The task is to find the biaxial strain in the (010) plane that brings the strain normal to the plane of Si3Ge3N8 (C2) to -1.22 %, within 0.20 %, using PET-OMat-S in UPET. Our options for the calculation are -2.4, -1.2, +1.2 and +2.4 %. Any answer has to be one of these.

First we try +2.4 %, which gives -2.36 %. We are too low at this point. The physics helps here: a crystal that is stretched in a plane usually gets thinner across it. So we move to -1.2 %, and that gives 1.22 %. If the change were linear, the target would be at about +1.3 %. Nearest to that is +1.2 %, and the run there gives -1.18 %. That is within the tolerance, so we stop.